Our task is to find the biaxial strain in the (001) plane at which YCrO4 (I4_1/a) has a mean nearest-neighbour distance of 1.827 Å, within 0.001 Å. We shall do this by running PBE calculations in VASP. Only the following settings are available for the runs: -2, -1, 0, +1 and +2 %.

Our first calculation is at -1 %. The result is 1.820 Å.

With the value currently too low, we can use the fact that stretching a crystal usually moves its atoms apart. This points us to 0 %, which gives 1.827 Å. This is within the tolerance, so the search ends here.